We searched for the share of Hf replaced by Zr that brought the density of HfN (rock salt) to 10.3 g/cm³, to within 0.3 g/cm³, using PBE calculations in VASP. Only a fixed set of settings was available for the simulations: 0, 25, 50, 75 and 100 %.

The search began at 0 %, which gave 13.7 g/cm³.

Since the first run, at one end of the settings, had landed too high, the remaining candidates all lay on one side of it. The calculation at 25 % followed and returned 12.0 g/cm³.

According to a linear estimate from the last two points, the target lay at about 50 %. The run at 50 %, the nearest setting, gave 10.4 g/cm³.

This result fell within the tolerance, so no further runs were needed. In all, the search took three runs.

The table that follows records all the runs in the order they took place.

```
share replaced (%)  density (g/cm³)
0                              13.7
25                             12.0
50                             10.4
```